Here is a search problem. Which of these 13 crystals that contain germanium has a transverse speed of sound of 2.930 km/s to within 0.090 km/s? We answer it with SevenNet at the SevenNet-l3i5 level, one candidate after another.

The candidates and their known mean atomic mass are as follows.

<table>
<tr><th>candidate</th><th>mean atomic mass (u)</th></tr>
<tr><td>GeCO4 (I-4)</td><td>24.77</td></tr>
<tr><td>Ti2SiGeO8 (Immm)</td><td>27.04</td></tr>
<tr><td>VNi2Pd3SiGe2 (Pm)</td><td>73.44</td></tr>
<tr><td>TiNiGe (half-Heusler)</td><td>59.73</td></tr>
<tr><td>LuYSiGeO7 (P1)</td><td>43.33</td></tr>
<tr><td>Hf2SiGe3N8 (R-3m)</td><td>51.07</td></tr>
<tr><td>Ba6SiGeO10 (I-42m)</td><td>60.26</td></tr>
<tr><td>Ge2SnO6 (C2)</td><td>40.00</td></tr>
<tr><td>TiCo6SiGe5 (P6mm)</td><td>60.98</td></tr>
<tr><td>Sc2Ge3Te3Se3 (C2/m)</td><td>84.32</td></tr>
<tr><td>ZrPtGe (half-Heusler)</td><td>119.64</td></tr>
<tr><td>HfSiGeSnO8 (Imm2)</td><td>43.83</td></tr>
<tr><td>ZrGe5N8 (R-3m)</td><td>40.46</td></tr>
</table>

For crystals that contain germanium, earlier results show the mean atomic mass and the transverse speed of sound mostly moving in opposite directions, so a higher mean atomic mass suggests a lower transverse speed of sound. That guides our choice.

The first candidate is ZrPtGe. Its transverse speed of sound comes out as 1.875 km/s. This is too low, so a crystal with a lower mean atomic mass is chosen next: Sc2Ge3Te3Se3, with a mean atomic mass of 84.32 u. It gives 2.148 km/s. Since the result is too low, Ba6SiGeO10 comes next. Its mean atomic mass of 60.26 u is lower. The calculation gives 2.448 km/s. Being below the target, the result points to a lower mean atomic mass. For HfSiGeSnO8 (mean atomic mass 43.83 u), the calculation gave 4.074 km/s. A linear estimate from the last two results suggests a mean atomic mass of roughly 55.39 u. We take Hf2SiGe3N8, whose mean atomic mass of 51.07 u is nearest, and get 2.985 km/s. That meets the target: Hf2SiGe3N8 gives 2.985 km/s, close enough to 2.930 km/s. The search took five runs.